Using TASK in GPAW 26.7.0, we look for the strain along [110] under uniaxial stress at which MgSiP2 (I-42d) has a minimum direct gap of 2.11 eV, give or take 0.01 eV. Before these calculations, the structures had been relaxed with r2SCAN. Runs are limited to -2, -1, 0, +1 and +2 %, and no other setting can be chosen.

Our first setting is 0 %. The result is 2.16 eV. Since the result is too high and a single point says nothing about the direction, we add a run at −1 %, which gives 2.20 eV. A linear estimate based on the last two runs points to about +1.3 %. At +1 %, the closest setting available, we obtain 2.11 eV. The result is within the tolerance, which ends the search.